The task is to find the biaxial strain in the (001) plane that gives GaB2PN2 (I-4m2) an elastic constant C11 of 407 GPa, to within 5 GPa. The runs use PBEsol in Quantum ESPRESSO 7.5. Calculations are available only at the following settings: 0, +1.2, +2.4 and +3.6 %.

The search begins at 0 %, with a result of 447 GPa. Starting at an extreme setting gave a value above the target. The remaining candidates therefore all lie on one side, and +2.4 % is tried next. The result is 397 GPa. With the target between the values at 0 % and +2.4 %, the setting +1.2 % is tried. It yields 422 GPa. The search ends without a match. Settings +1.2 % and +2.4 % are neighbours, and their results enclose the target of 407 GPa, yet both miss the tolerance. Closest is +2.4 % at 397 GPa. Linear interpolation places the target near +1.9 %.